### Matching a chosen bulk modulus within crystals of two elements

This search goes through 12 crystals of two elements one at a time, calculating the bulk modulus with PBE in the unnamed code, until one reaches 200 GPa within 10 GPa.

Values of volume per atom already calculated for the candidates:

```json
[
  {"candidate": "SrF2 (fluorite)", "volume per atom (Å³)": 16.8},
  {"candidate": "BC5 (I-4m2)", "volume per atom (Å³)": 6.0},
  {"candidate": "CaC6 (R-3m)", "volume per atom (Å³)": 10.5},
  {"candidate": "Ga2O3 (corundum)", "volume per atom (Å³)": 10.1},
  {"candidate": "K2S (antifluorite)", "volume per atom (Å³)": 34.6},
  {"candidate": "ZrSi2 (Cmcm)", "volume per atom (Å³)": 16.8},
  {"candidate": "TiSi2 (Cmcm)", "volume per atom (Å³)": 14.3},
  {"candidate": "CrO2 (P4_2/mnm)", "volume per atom (Å³)": 9.6},
  {"candidate": "BiTe (R-3m)", "volume per atom (Å³)": 33.7},
  {"candidate": "ZnF2 (rutile)", "volume per atom (Å³)": 12.2},
  {"candidate": "CoSi2 (fluorite)", "volume per atom (Å³)": 12.8},
  {"candidate": "MoN2 (P4/mbm)", "volume per atom (Å³)": 8.6}
]
```

Among crystals of two elements, a larger volume per atom has mostly gone with a lower bulk modulus in earlier results. The search uses this as a guide. We begin with MoN2. Its bulk modulus is calculated as 336 GPa. That is too high, so a crystal with a larger volume per atom is next: SrF2, whose volume per atom is 16.8 Å³. It gives 65 GPa. By a linear estimate the target sits at a volume per atom of about 12.7 Å³, so the next candidate is CoSi2, with 12.8 Å³, the nearest of those left. Result: 179 GPa. On a straight line through the last two results, the target would lie at a volume per atom of roughly 12.1 Å³. Among the remaining candidates ZnF2 comes closest, with 12.2 Å³. It gives 93 GPa. ZnF2 went the wrong way, contrary to the rule of thumb. Clearly volume per atom does not settle the matter on its own, and we carry on. As the result is below the target, the next candidate should have a smaller volume per atom. CrO2, at 9.6 Å³, comes out at 231 GPa. Linear estimate from the last two results: a volume per atom of about 10.2 Å³. The closest remaining candidate is Ga2O3, at 10.1 Å³, which gives 199 GPa. This is the crystal we were looking for, so the search stops here.